I wanted to find out which of 15 films with (001) faces had an ionisation energy of 7.539 eV, within 0.200 eV. The candidates were calculated one at a time with PBE in Quantum ESPRESSO 7.5. For each candidate, the mean nearest-neighbour distance was known from earlier calculations. The values were as follows.

```
candidate	crystal structure	film	mean nearest-neighbour distance (Å)
AgCl(001)	rock salt	14.0 Å	2.7808
WSBr(001)	F-43m	5.0 Å	2.4903
NaBr(001)	rock salt	9.1 Å	2.9814
LuN(001)	rock salt	9.5 Å	2.2811
HfO2(001)	P2_1/c	13.1 Å	2.0345
BiS2(001)	C2/m	13.2 Å	2.4235
TiO2(001)	P2_1/c	7.5 Å	1.8344
SiO2(001)	P4_12_12	7.1 Å	1.5883
GaBiO3(001)	C2/m	6.9 Å	2.0538
ScN(001)	rock salt	13.5 Å	2.2111
ZrO2(001)	P2_1/c	10.6 Å	2.0122
TlBr(001)	rock salt	10.2 Å	3.3060
Sc2AlN3(001)	Immm	13.9 Å	2.1066
SnO2(001)	rutile	4.9 Å	1.9876
MgTi2O5(001)	Cmcm	5.1 Å	1.8232
```

Earlier results showed a trend for films with (001) faces: those with a larger mean nearest-neighbour distance mostly had a lower ionisation energy. This guided which candidate was tried.

For the first candidate, HfO2(001), the ionisation energy was 7.048 eV.

Since the result was below the target, I moved to a smaller mean nearest-neighbour distance and took TiO2(001) (1.8344 Å). This gave 7.642 eV.

This identified the crystal that had been sought, so no more candidates were checked.